Our task is to find, among 10 crystals of space group R-3m, a crystal whose minimum direct gap is 2.46 eV, within 0.20 eV. We use HSE06@PBE in GPAW and calculate one candidate after another. A different method, r2SCAN+D3(BJ), was used earlier to relax the crystal structures. Here is the mean atomic mass of each candidate, which is already known:

| candidate | mean atomic mass (u) |
|---|---|
| Bi2TeSe2 | 140.7 |
| CdCl2 | 61.1 |
| Bi2Te3 | 160.2 |
| Bi2Se3 | 131.0 |
| B4PN3 | 14.5 |
| CdBr2 | 90.7 |
| Zn3CdCl8 | 49.3 |
| Cd2I3Cl | 106.8 |
| Bi2S3 | 102.8 |
| GaS | 50.9 |

We can use a trend seen in earlier results for crystals of space group R-3m. Those with a higher mean atomic mass mostly have a smaller minimum direct gap, which tells us where to look. The first candidate is B4PN3, which gives 3.95 eV. Since the result is too high, the next candidate should have a higher mean atomic mass. We take GaS (50.9 u) and get 2.48 eV. We have found our crystal, so the search is finished.